## Choosing the share of Sn replaced by Ge for a target mean nearest-neighbour distance in Sn (I4_1/amd)

We want to know at what share of Sn replaced by Ge the mean nearest-neighbour distance of Sn (I4_1/amd) comes to 2.65 Å, give or take 0.02 Å. To find out, we run PBEsol in Quantum ESPRESSO. Runs can only be done at the following settings: 0, 25, 50, 75 and 100 %.

The first run, at 25 %, gives 2.87 Å.

The value is above the target, but from a single run we cannot tell the direction. A second run at 50 % gives 2.83 Å.

The last step went the right way but not far enough, so we go further, to 75 %. That gives 2.69 Å.

Still short of the target, though moving the right way. At 100 %, further along, the result is 2.65 Å.

At 100 % the value is 2.65 Å, which is close enough to 2.65 Å. This took four runs.

The following table gives each run mentioned so far, in the order in which it was made.

| share replaced (%) | mean nearest-neighbour distance (Å) |
|---|---|
| 25 | 2.87 |
| 50 | 2.83 |
| 75 | 2.69 |
| 100 | 2.65 |